Strain along [11-20] under uniaxial stress required for a target band gap in BN (P6_3/mmc)

The question is which strain along [11-20] under uniaxial stress brings the band gap of BN (P6_3/mmc) to 3.39 eV, within 0.01 eV. Calculations with LDA in GPAW answer it. Geometry relaxation was done separately, with rev-vdW-DF2. The available settings are limited to -2, -1, 0, +1 and +2 %.

Run 1 at +2 % yields 3.30 eV.

The first run used the setting at one end of the range, and its value came out too low. That leaves only the settings on one side, so +1 % is tried next. It gives 3.34 eV.

From a straight line through the two latest results, the target is expected near -0.3 %. At 0 %, the nearest setting available, the result is 3.37 eV.

The last two runs, joined by a straight line, put the target near -0.7 %. The run at -1 %, the closest setting available, gives 3.39 eV.

The target is 3.39 eV, and this result is within tolerance. The search ends after four runs.

Complete run log, in sequence:

```
strain (%)  band gap (eV)
2                    3.30
1                    3.34
0                    3.37
-1                   3.39
```